Target: an effective electron mass of 0.334 mₑ, within 0.010 mₑ. The candidates are 8 crystals that contain aluminium. Their effective electron mass is calculated one by one with mTASK in VASP. All structures had first been relaxed with HSE06. Earlier calculations supply the band gap. The table gives it for every candidate.

<table>
<tr><th>candidate</th><th>structure</th><th>band gap (eV)</th></tr>
<tr><td>ZrAl2PbO6</td><td>R32</td><td>3.161</td></tr>
<tr><td>AlAgHg2Te4</td><td>I-42m</td><td>0.936</td></tr>
<tr><td>AlCd2AgTe4</td><td>I-42m</td><td>2.289</td></tr>
<tr><td>Sc4AlInN6</td><td>Cmmm</td><td>1.318</td></tr>
<tr><td>NaAlHg2S4</td><td>I-42m</td><td>2.178</td></tr>
<tr><td>ScAlGa4In2As8</td><td>Pm</td><td>1.052</td></tr>
<tr><td>AlCdAgHgTe4</td><td>I-4</td><td>1.532</td></tr>
<tr><td>AlAgHg2S4</td><td>I-42m</td><td>1.608</td></tr>
</table>

Earlier results cover crystals that contain aluminium. In them, a larger effective electron mass usually accompanies a larger band gap. That trend guides which candidate comes next.

First candidate: AlAgHg2Te4. The calculation gives 0.088 mₑ. The result is below the target. So a crystal with a larger band gap comes next: Sc4AlInN6, at 1.318 eV. It yields 0.340 mₑ. With 0.340 mₑ, Sc4AlInN6 is close enough to 0.334 mₑ. The search ends here.